Finding one of the crystals that contain boron with the wanted formation energy

We have been working through 10 crystals that contain boron to find one with a formation energy of 0.14 eV/atom, within 0.03 eV/atom, by calculating the formation energy of each candidate in turn with PBE in VASP.

Earlier calculations have already given the volume per atom for every candidate, and these values are collected in the following table.

```
candidate          volume per atom (Å³)
MnFe2CoB4 (Pm)                      8.0
Nd2Cr17B3 (R-3m)                   13.2
YAl2BSb4 (P3m1)                    29.6
Mg3Ni20B6 (Fm-3m)                  10.1
In3BSb4 (Pm)                       31.2
YNi4B (P6/mmm)                     12.4
TiReB (Fmmm)                       11.8
AuB3Sb3 (Pm)                       22.5
RuB2 (Fddd)                         9.0
PrNi4B (P6/mmm)                    13.0
```

For crystals that contain boron, previous results indicate that the formation energy tends to be higher where the volume per atom is larger, and the choice of the next candidate followed this trend.

1. For YAl2BSb4, the first candidate, the formation energy turned out to be 0.08 eV/atom.
2. This is too low, so we turned next to a crystal with a larger volume per atom, namely In3BSb4, whose volume per atom is 31.2 Å³. It gave 0.16 eV/atom.

That matches the target of 0.14 eV/atom, and the search was complete.